Which value of the strain along [0001] under uniaxial stress gives GaInP2 (P3m1) the required mean nearest-neighbour distance

We want the strain along [0001] under uniaxial stress that brings the mean nearest-neighbour distance of GaInP2 (P3m1) to 2.4207 Å, with a tolerance of 0.0006 Å. To find it, we run calculations with CHGNet 0.3.0 in the chgnet package at several settings. For this exercise, a calculation can be done at -1, 0, +1 and +2 %, but not in between or beyond these values.

We start at 0 %. The result is 2.4273 Å.

With the result too high, we use a piece of physics: stretching a crystal usually moves its atoms apart. That puts the next setting at −1 %, and the calculation gives 2.4211 Å. We are within the tolerance now, and the search stops.